The question addressed here is what biaxial strain in the (11-20) plane gives Ir (hcp) a mean nearest-neighbour distance of 2.717 Å, to within 0.002 Å. Each step is a calculation with optB88-vdW, carried out in SIESTA 5.4.2. The available settings are limited to 0, +1.2, +2.4 and +3.6 %.

A first calculation at 0 % returns 2.747 Å. The first run used a setting at one end of the available range, and its value was too high. Only settings on one side therefore remain, and the next is +2.4 %, which gives 2.717 Å. As this is close enough to the target of 2.717 Å, no further runs were needed.